Search among crystals of three elements for a given density

This search covers 14 crystals of three elements. The target density is 8.7 g/cm³, within 0.3 g/cm³. Candidates are calculated one after the other with MACE-MPA-0 in MACE.

The table gives the known mean atomic mass of each candidate.

```
candidate          mean atomic mass (u)
Cu7AgO4 (P2/m)                     51.4
ZrPtSi (Pnma)                     104.8
Fe2CoRh (Cmcm)                     68.4
Bi2TeO6 (R-3)                      71.3
LaMnFe (Imma)                      83.2
YScO3 (Pnma)                       36.4
BaVSe3 (P6_3/mmc)                  85.0
VIn3O6 (R3)                        49.1
LaIr2Si2 (I4/mmm)                 115.9
YFeO3 (R-3c)                       38.5
Mg7ZnO8 (Cmmm)                     22.7
LaRh2As2 (P4/nmm)                  98.9
Mg4Se3S (Cm)                       45.8
Cd2SnO4 (spinel)                   58.2
```

Earlier results for crystals of three elements show a trend. Those with a higher mean atomic mass mostly have a higher density. This guides the choice of candidates. Start with BaVSe3. The run gives 5.7 g/cm³. Too low. So the next candidate has a higher mean atomic mass. This is ZrPtSi, at 104.8 u. Result: 10.5 g/cm³. A straight line through the last two results puts the target at a mean atomic mass of about 97.4 u. Closest among those left is LaRh2As2 (98.9 u), which gives 8.7 g/cm³. This crystal is the one sought. The search ends.